**Tuning the volume per atom of HfW3Mo2N6 (P-3m1) by biaxial strain in the (0001) plane**

Task: find the biaxial strain in the (0001) plane at which the volume per atom of HfW3Mo2N6 (P-3m1) reaches 10.471 Å³, within 0.030 Å³. Calculations with MACE-MPA-0 in MACE answer this. Runs are possible only at -2, -1, 0, +1 and +2 %.

At 0 %, the result is 10.343 Å³.

The current value is too low, and stretching a crystal usually gives it more volume. The search therefore moves to +1 %. The result there is 10.488 Å³.

This is close enough to 10.471 Å³. The search is complete.